# Searching crystals that contain indium for a wanted value of band gap

Using r2SCAN+D4 in the unnamed plane-wave code, we calculated the band gap of one candidate at a time, looking among 11 crystals that contain indium for a value of 0.842 eV within 0.070 eV. Before these calculations, the crystal structures had been relaxed with PBE. For every candidate, the mean atomic mass had been known beforehand. The table below gave it.

```
candidate,structure,mean atomic mass (u)
Ga3InO6,R3,42.00
GaInAs2,P3m1,83.60
In3Sb2As,C222,110.48
GaIn3O6,R3,51.02
AlIn3As4,Amm2,83.89
In3Sb2As,C222_1,110.48
AlIn3As2P2,Amm2,72.90
In3Sb2As,I-4m2,110.48
In2O3,R-3c,55.53
Ga5In3Sb8,Pm,104.20
GaIn2BP4,Pm,54.26
```

Earlier data on crystals that contain indium showed a higher mean atomic mass mostly paired with a smaller band gap. The next candidate was chosen with this in mind. The search started with GaInAs2. Its band gap was 0.000 eV. The value lay below the target, so the search moved to a lower mean atomic mass. For In2O3, with 55.53 u, the calculation gave 1.529 eV. According to a straight line through the two latest points, the target corresponded to a mean atomic mass near 68.14 u. We chose AlIn3As2P2, whose mean atomic mass of 72.90 u came closest, and obtained 0.856 eV. With the value inside the tolerance around the target of 0.842 eV, this crystal was the answer, found after three runs.